The biaxial strain in the (0001) plane at which TaWMoN3 (P3m1) has the wanted mean nearest-neighbour distance

Which biaxial strain in the (0001) plane puts the mean nearest-neighbour distance of TaWMoN3 (P3m1) at 2.1754 Å, within 0.0010 Å? Calculations with PET-MAD-S 1.6 in UPET settle it. Runs are only available at -1, 0, +1 and +2 %.

The first run, at 0 %, gives 2.1678 Å.

Stretching a crystal usually moves its atoms apart. With the current value too low, that points to +1 %, and the run there gives 2.1757 Å.

Close enough to 2.1754 Å, so that ends the search after two runs.

Interpolated, the exact value 2.1754 Å falls at about +0.96 %.